## Screening crystals that contain gallium for a target band gap

This entry follows a search through 10 crystals that contain gallium for a band gap of 1.1 eV, within 0.1 eV. Each candidate is calculated in turn with AM05, using Quantum ESPRESSO 7.5. For the structures, we relied on a prior relaxation with r2SCAN. The table below gives the known mean atomic mass of each candidate.

| candidate | mean atomic mass (u) |
|---|---|
| MgSc2Ga2 (P4/mbm) | 50.73 |
| AlGa2InSb4 (P222) | 96.04 |
| Ba6AlGaO10 (I-42m) | 60.04 |
| Ga2InN3 (R3) | 49.38 |
| GaIn2SbP2 (Imm2) | 80.51 |
| GaInSbAs (P4mm) | 95.31 |
| Y3Al3Ga2N8 (Pm) | 37.45 |
| AlGa2Ag3O6 (C2/m) | 48.84 |
| AlGaIn2Sb4 (Cm) | 101.67 |
| Al3Ga2In3N8 (Pm) | 42.31 |

Among crystals that contain gallium, a higher mean atomic mass has mostly gone with a smaller band gap in earlier results, and the search uses that as a guide. First up is Ga2InN3. Its band gap comes out at 0.8 eV. Since that is too low, we pick Y3Al3Ga2N8, whose mean atomic mass is lower at 37.45 u. Its result is 1.3 eV. The last two results, joined by a straight line, point to a mean atomic mass near 42.22 u. Of the remaining crystals, Al3Ga2In3N8 fits best (42.31 u). Its result is 1.1 eV. That fits, so the search stops with this crystal.